Aim: find the biaxial strain in the (001) plane at which AgI (zinc blende) has a minimum optical phonon frequency of 81.6 cm⁻¹, within 0.4 cm⁻¹. The runs use PBE in the unnamed plane-wave code. Worth bearing in mind that runs are limited to -3, -1.5, +1.5 and +3 %.

Starting at +1.5 %, the result is 85.5 cm⁻¹.

That is too high, and one run does not show which way to go, so a second run is made at +3 %. It gives 81.6 cm⁻¹.

Inside the tolerance, so no further runs are needed. Two runs in all.